### Screening of crystals of space group R3m for a target mean nearest-neighbour distance

Calculations with PBEsol in VASP 6.6.1 are performed on one candidate at a time to find which of 15 crystals of space group R3m has a mean nearest-neighbour distance of 1.932 Å, within 0.030 Å.

The table below lists the known mean atomic mass of each candidate.

| candidate | mean atomic mass (u) |
|---|---|
| ZrTi2Nb2N5 | 44.3 |
| Hf6TaC4N3 | 95.9 |
| KVS2 | 38.5 |
| ZrSi4C5 | 26.4 |
| AgAsSeS | 73.5 |
| Ga3In2As4N | 75.3 |
| Al7GaCu4 | 42.7 |
| ScCdSbS | 77.8 |
| NbCu3Se3S | 69.1 |
| Mg3Cd2Se2S3 | 55.2 |
| MgScGa3CdO8 | 37.1 |
| CsSe3Cl | 81.1 |
| AlGa3TlN5 | 51.1 |
| AlCuS2 | 38.7 |
| Sc2GaPt8Sb | 153.5 |

Among crystals of space group R3m, a higher mean atomic mass has been found in earlier results to go mostly with a larger mean nearest-neighbour distance, and the selection was guided accordingly.

A value of 2.229 Å is found for the first candidate, AlCuS2. The result lies above the target. Accordingly, ZrSi4C5, whose mean atomic mass of 26.4 u is lower, is calculated next and gives 1.918 Å. The target of 1.932 Å is reached within the tolerance, and the search was completed after two runs with this crystal.